# Which of the crystals of two elements has the wanted minimum direct gap

Goal: a minimum direct gap of 4.22 eV, within 0.20 eV. Candidates: 15 crystals of two elements. Method: HSE06 in the unnamed code, one candidate per run. Each candidate's mean atomic mass is known in advance. It is given below.

\begin{tabular}{lrr}
\hline
candidate & structure & mean atomic mass (u) \\
\hline
GeN2 & Pa-3 & 33.5 \\
GeO2 & Pbcn & 34.9 \\
SiO2 & P4\_12\_12 & 20.0 \\
ZnS & rock salt & 48.7 \\
ZnS & wurtzite & 48.7 \\
In2O3 & C2/m & 55.5 \\
GeO2 & P3\_121 & 34.9 \\
MgO & R3m & 20.2 \\
Ga2Ru & Fddd & 80.2 \\
InP & zinc blende & 72.9 \\
CdTe & R3m & 120.0 \\
Mg2C & antifluorite & 20.2 \\
Ta2O5 & Cmmm & 63.1 \\
Sc2Se3 & C2/m & 65.4 \\
ZnO & wurtzite & 40.7 \\
\hline
\end{tabular}

Among crystals of two elements, earlier results link mean atomic mass and minimum direct gap. A higher mean atomic mass mostly means a smaller minimum direct gap. We pick candidates on that basis.

The first candidate is SiO2. Its minimum direct gap comes out as 7.40 eV. The value is too high. A higher mean atomic mass should help, so we try InP (72.9 u). It gives 1.37 eV. The result is below the target. We pick a crystal with a lower mean atomic mass. This is GeO2 (Pbcn), at 34.9 u. It gives 4.06 eV. So this is the crystal we wanted. It meets 4.22 eV.